## Point defects in crystals that contain oxygen: which one has the wanted change in volume per atom

The question is which of 15 point defects in crystals that contain oxygen has a change in volume per atom of 13.34 %, within 0.60 %. The change in volume per atom is calculated with r2SCAN in the unnamed code, one candidate at a time. Each candidate has a known distance to the site's neighbours from previous calculations. The table shows these values.

```
candidate	crystal structure	defect	mean distance to neighbours (Å)
MgZnO2	P3m1	P-doped, cell of 36 atoms	2.346
SnO2	rutile	12.5% P	2.414
ZnCdO2	R-3m	In-doped, cell of 28 atoms	2.220
BiVO4	I4_1/a	6.25% Cl	2.343
Y3BiO3	C2/m	S-doped, cell of 28 atoms	2.690
GaBO3	R-3c	Sn-doped, cell of 40 atoms	2.196
KNbO3	Amm2	Ta-doped, cell of 40 atoms	2.011
In2CdO4	spinel	12.5% Ga	2.033
Zn3CdO4	P3m1	4.17% Al	1.807
MgMoO4	C2/m	Cu-doped, cell of 24 atoms	2.084
NbGa2SbO8	Cm	Si-doped, cell of 48 atoms	1.821
MgSiO3	Cmcm	25% Bi	2.366
NiO	R-3m	Ge-doped, cell of 64 atoms	2.201
SrTiO3	I4/mcm	Cu-doped, cell of 40 atoms	1.945
SiO2	P4_2/mnm	Na-doped, cell of 48 atoms	2.032
```

Earlier results for point defects in crystals that contain oxygen show a trend. Those with a larger distance to the site's neighbours mostly have a larger change in volume per atom. This trend guides the choice of candidates.

The first candidate is Sn-doped GaBO3. Its change in volume per atom comes out as 4.21 %. The value is too low. The next crystal, SnO2 with 12.5% P, has a larger distance to the site's neighbours of 2.414 Å. The result is 13.62 %. This matches the target of 13.34 % within the tolerance. The search ends with this crystal.